Which of the crystals that contain lanthanum has the wanted Young's modulus

This search covers 10 crystals that contain lanthanum. The target is a Young's modulus of 99.6 GPa, within 6.0 GPa, and each candidate gets its own MACE-MPA-0+D3(BJ) run in MACE.

For each candidate, the formation energy is known from earlier calculations:

```
candidate    structure  formation energy (eV/atom)
La2GeBr2          R-3m                     -1.6833
LaYS3             P3m1                     -2.1953
K2LaAlTe4         C2/m                     -1.0154
LaScAl2O6       P4/mmm                     -3.3380
La4Pt4Bi3Sb      P-43m                     -1.0523
LaYTa2O8            C2                     -3.4694
LaInTe3           P3m1                     -0.8127
LaLuSc2O6           R3                     -3.7775
La2SnPbO6          R-3                     -2.5998
LaTaSn2O6         C2/m                     -2.5175
```

Among crystals that contain lanthanum, formation energy and Young's modulus mostly move in opposite directions: a higher formation energy tends to mean a lower Young's modulus. This guides our choice. First candidate: La4Pt4Bi3Sb, with 90.2 GPa. The value is below the target. We move to a lower formation energy and try LaYS3 (-2.1953 eV/atom), which gives 48.5 GPa. LaYS3 goes the wrong way, against the rule of thumb. The formation energy alone does not decide the result. Since the result is too low, the next candidate has a lower formation energy: La2SnPbO6, at -2.5998 eV/atom, giving 95.8 GPa. This crystal is the one we were looking for.